At which pressure does the lattice parameter c of Y2GaIn2As (Amm2) reach 10.38 Å, within 0.01 Å? We answer this with a series of PBE calculations in VASP 6.6.1. Because the runs could be performed only at 0, 0.5, 1 and 1.5 GPa, the search for the wanted value is restricted to these settings.

The search opens with a run at 0.5 GPa, which gives 10.46 Å.

The value so far was too high. Because pressure usually shortens the lattice parameters, the next run used 1.5 GPa, which gave 10.38 Å.

That is close enough to the target of 10.38 Å, and the search is complete after two runs.